Which of 12 crystals that contain selenium has a minimum direct gap of 2.035 eV, within 0.100 eV? To answer this, the minimum direct gap is computed for each candidate in turn, with GLLB-SC in GPAW. Before these calculations, the structures had been relaxed with r2SCAN. Known values of the mean atomic mass for all candidates are given in the table.

```
candidate,mean atomic mass (u)
ZnCdSeS (R3m),72.21
Mg5Se4S (Immm),46.95
ZnCd2Se3 (I-4m2),87.85
Ba3SeS2 (P-3m1),92.51
Zn4SeS3 (Pmm2),54.58
ZrHfSe4 (P2_1/m),97.60
ZnSe (zinc blende),72.18
Ga2Se3 (Pnma),75.27
Cd2PbSe3 (P3m1),111.49
Zn2Hg2SeS3 (P3m1),88.39
K2SeBr6 (Fm-3m),70.73
Mg2SeS (P3m1),39.91
```

The choice was guided by a trend found in earlier results for crystals that contain selenium: where the mean atomic mass is higher, the minimum direct gap is mostly smaller.

The search begins with Ba3SeS2, which gives 4.418 eV. The result lies above the target, so Cd2PbSe3, whose mean atomic mass is higher at 111.49 u, is calculated next. It yields 1.991 eV. As the result lies within the tolerance, the search ended with this crystal.